The question is at which biaxial strain in the (001) plane the mean nearest-neighbour distance of CsPbI3 (P4/mbm) reaches 3.3722 Å, within 0.0030 Å. We answer it with PBE calculations in VASP 6.6.1. Keep in mind that the calculations are available at -2, -1, 0, +1 and +2 % and at no other settings.

Starting at 0 %, we obtain 3.3869 Å.
At this point the result is too high. It is known that stretching a crystal usually moves its atoms apart. Following that, the next run uses -2 %, and the value there is 3.3592 Å.
A straight line through the last two runs reaches the target at about -1.1 %. The nearest available setting is -1 %, which gives 3.3727 Å.
This falls inside the tolerance, so no further runs are needed. In total the search took three runs.